# Searching crystals that contain lanthanum for a target density of states near the Fermi level

Among 12 crystals that contain lanthanum, I look for a density of states near the Fermi level of 1.046 states/eV per atom within 0.030 states/eV per atom. Each candidate is calculated in turn with PBEsol in FLEUR MaX-R8.1. The geometries come from an earlier relaxation with r2SCAN, not from the method used for the properties.

I use the known mean atomic mass of the candidates, given below, to guide the search.

| candidate | structure | mean atomic mass (u) |
|---|---|---|
| LaNi2As2 | I4/mmm | 81 |
| LaFe5 | P6/mmm | 70 |
| LaGa2 | Imma | 93 |
| La3Sb2S | P-3m1 | 115 |
| LaRh3B2 | P6/mmm | 78 |
| LaPb3 | Cu3Au type | 190 |
| LaTiO3 | cubic perovskite | 47 |
| LaAlAu | P6_3/mmc | 121 |
| LaNi2Si | R-3m | 71 |
| La2TiRuO6 | P4/mmm | 52 |
| LaB6 | Pm-3m | 29 |
| LaTiAl2O6 | P-3m1 | 34 |

I guide the selection by a trend seen in earlier results for crystals that contain lanthanum: a higher mean atomic mass mostly comes with a higher density of states near the Fermi level.

1. LaRh3B2 is calculated first and gives 0.547 states/eV per atom.
2. With the result below the target, I move to LaAlAu, whose mean atomic mass of 121 u is higher. The calculation gives 1.033 states/eV per atom.

The value agrees with 1.046 states/eV per atom within the tolerance, so this crystal is the answer to the search.